Runs with PBEsol in Quantum ESPRESSO determine at which share of Cd replaced by Zn the lattice parameter a of CdSeO3 (Pnma) comes to 6.0932 Å, within 0.0200 Å. The available settings are limited to 0, 25, 50, 75 and 100 %.

We start at 0 % and obtain 6.2850 Å. With the value of the first run too high at the extreme setting, the search can proceed in one direction only. It continues with 25 %, giving 6.1869 Å. Fitting a straight line to the last two runs puts the target near 49 %. At 50 %, the nearest available setting, the result is 6.0927 Å. This is within tolerance of the target, 6.0932 Å, and the search ends after three runs.